## VPt2Te2Se4 (P-3m1): setting the lattice parameter a by pressure

Target: a lattice parameter a of 3.79 Å for VPt2Te2Se4 (P-3m1), within 0.01 Å. The setting varied is pressure, and each run uses PBE+D3(BJ) in VASP 6.6.1. Runs can be performed only at 0, 2, 4 and 6 GPa.

Starting at 0 GPa gives 3.81 Å. Current value: too high. As pressure usually shortens the lattice parameters, the search turns to 2 GPa, which returns 3.79 Å. This is within the tolerance, so the search ends.